# Progress on adjusting strain along [1-100] under uniaxial stress to bring the band gap of BN (P6_3/mmc) to a target value

For BN (P6_3/mmc), the task is to tune the strain along [1-100] under uniaxial stress until the band gap is 4.723 eV, within 0.010 eV. Each setting is calculated with HSE06@PBE in GPAW. The crystal structures were relaxed beforehand with rev-vdW-DF2, a different method from the one used for these values. The setup allows runs at 0, +1.2, +2.4 and +3.6 % only, and nothing in between.

Our first calculation was done at 0 %. It gives 4.808 eV.

The first run already used the setting at the end of the range, and its value came out too high. Only settings on one side remain, so the next run used +1.2 %, which gave 4.755 eV.

A straight line through the last two runs reaches the target at about +1.9 %. The nearest setting available is +2.4 %, and it gives 4.703 eV.

No available setting meets the tolerance. The neighbours +1.2 % and +2.4 % bracket the target of 4.723 eV, yet both miss it. Of the two, +2.4 % comes closest with 4.703 eV, and interpolating linearly between them puts the target near +1.9 %.